For 14 films that contain zinc, the question is which one has an ionisation energy of 5.76 eV, give or take 0.05 eV. The ionisation energy of each candidate is calculated in turn with r2SCAN in GPAW. Listed below is the band gap of the candidates, as found in earlier calculations.

\begin{tabular}{lrrr}
\hline
candidate & crystal structure & film & band gap (eV) \\
\hline
ZnSn2O3(100) & C2/m & 8.9 Å & 2.20 \\
ZnHgS2(11-20) & R3m & 7.9 Å & 1.77 \\
ZnHgSe2(11-20) & P3m1 & 8.3 Å & 1.60 \\
Zn3TeSeS(100) & Imm2 & 4.0 Å & 2.37 \\
ZnSnAs2(110) & I-42d & 10.3 Å & 0.57 \\
Mg5ZnO6(100) & C2/m & 6.3 Å & 3.65 \\
Zn2TeSe(11-20) & P3m1 & 4.2 Å & 3.24 \\
ZnSnAsP(010) & Cc & 4.1 Å & 1.21 \\
MgZn2Se3(010) & Imm2 & 12.2 Å & 2.56 \\
ZnBeCdSe3(11-20) & P3m1 & 4.0 Å & 2.95 \\
ZnSe(10-10) & wurtzite & 10.5 Å & 2.25 \\
ZnS(110) & zinc blende & 11.6 Å & 2.92 \\
ZnSiN2(11-20) & P3m1 & 9.1 Å & 1.44 \\
ZnCu2GeSe2S2(110) & Pmn2\_1 & 10.0 Å & 1.27 \\
\hline
\end{tabular}

Guided by earlier results for films that contain zinc, the search assumes that a larger band gap mostly means a higher ionisation energy. The first candidate is ZnHgSe2(11-20), and its ionisation energy comes out as 5.91 eV. That is too high, so a crystal with a smaller band gap comes next: ZnCu2GeSe2S2(110), with 1.27 eV. It gives 5.03 eV. A linear estimate from the last two results gives a band gap of about 1.54 eV. With 1.44 eV, ZnSiN2(11-20) is the closest of the remaining crystals, and it yields 5.18 eV. After three runs, the search ends without a match. Judging from the computed results and the search rule, the band gap of the wanted crystal is expected to lie between 1.44 eV and 1.60 eV. No remaining candidate has a band gap in that interval. The closest result was that of ZnHgSe2(11-20), with 5.91 eV.